### Selecting from crystals of three elements a crystal with a required maximum zone-centre phonon frequency without LO shift

The question in this section is which of 9 crystals of three elements has a maximum zone-centre phonon frequency without LO shift of 542.2 cm⁻¹, to within 20.0 cm⁻¹. The maximum zone-centre phonon frequency without LO shift was calculated one candidate at a time with GFN1-xTB in tblite. The table below lists the volume per atom of each candidate, taken from earlier calculations.

| candidate | volume per atom (Å³) |
|---|---|
| In7Sb2P5 (R3m) | 28.499 |
| VSi5C6 (P-4m2) | 11.181 |
| B3AsP2 (Cm) | 12.343 |
| Ti4GeC3 (P-43m) | 15.015 |
| AuB3As3 (Pm) | 18.459 |
| Ag3Br2Cl (P-3m1) | 23.954 |
| NbMoS4 (R3m) | 16.767 |
| In7As6P (R3) | 27.866 |
| AlGa2As3 (I-4m2) | 23.216 |

Earlier results for crystals of three elements show that those with a larger volume per atom mostly have a lower maximum zone-centre phonon frequency without LO shift, and this was used to guide the choice of candidates.

First, NbMoS4 was calculated, and the result is 393.0 cm⁻¹.

The result falls short of the target, so B3AsP2 was chosen for its smaller volume per atom (12.343 Å³). It gives 767.6 cm⁻¹.

Based on a straight line through the last two results, the volume per atom needed is about 15.005 Å³. The closest remaining candidate is Ti4GeC3 (15.015 Å³), giving 583.3 cm⁻¹.

The search therefore ended without a match. On the basis of the results so far and the rule guiding the search, the crystal being sought should have a volume per atom between 15.015 Å³ and 16.767 Å³, yet none of the untried candidates falls within that range. The closest result was that of Ti4GeC3, at 583.3 cm⁻¹.